At what number of layers does the ionisation energy of LuYCl6 (C2) reach 8.22 eV within 0.01 eV? Runs with PBE+D3(BJ) in the unnamed plane-wave code settle this. Calculations are available only at 1, 2, 3 and 4 layers, so the answer must be chosen from these settings.

The first run, at 3 layers, gives 8.16 eV. With the value below the target and no slope available from one run, a second run is made at 1 layer, giving 8.30 eV. The next run is placed at 2 layers, between 1 layer and 3 layers, whose results lie on either side of the target. It gives 8.22 eV. The result is within the tolerance, which ends the search after three runs.

A complete list of the runs, in the order they were made, appears in the table below.

```
layers  ionisation energy (eV)
3                         8.16
1                         8.30
2                         8.22
```